## Finding a target elastic constant C13 among crystals of four elements

Goal: which of 15 crystals of four elements has an elastic constant C13 of 122.00 GPa, within 4.00 GPa? Elastic constant C13 calculated one candidate at a time, with PBEsol in the unnamed plane-wave code.

Earlier calculations give the volume per atom of each candidate. They are listed below.

```
candidate    structure  volume per atom (Å³)
Cd5TeSe2S2       I-4m2                  27.8
MgZn2Hg2Te5      I-4m2                  31.6
Li2InBS4           I-4                  18.5
CaHgSO          P6_3mc                  19.4
In2CuSbSe2       I-4m2                  27.4
SrMnTeO6          P312                  13.4
TiWSi2Ge2         P4mm                  14.4
ZrHfNb2N4        I-4m2                  11.0
LiIn2BiS2        I-4m2                  26.6
GaB2SbAs2         P3m1                  17.9
Rb2AgPdF6       I4/mmm                  16.2
Ba2ZrNbO6       P4/mmm                  14.1
Zn2GeSnAs4         I-4                  23.7
ZrAl2PbO6       P4/mmm                  10.1
ScInCdO4           R3m                  13.6
```

We pick using a trend seen before in crystals of four elements. Those with a larger volume per atom mostly have a lower elastic constant C13. The trend is not assumed beyond crystals of four elements. Run 1 is Li2InBS4. Its elastic constant C13 comes out at 45.56 GPa. Too low a result points to a smaller volume per atom, and ZrAl2PbO6, at 10.1 Å³, is calculated next, yielding 121.20 GPa. That matches the target of 122.00 GPa. This is the crystal we looked for.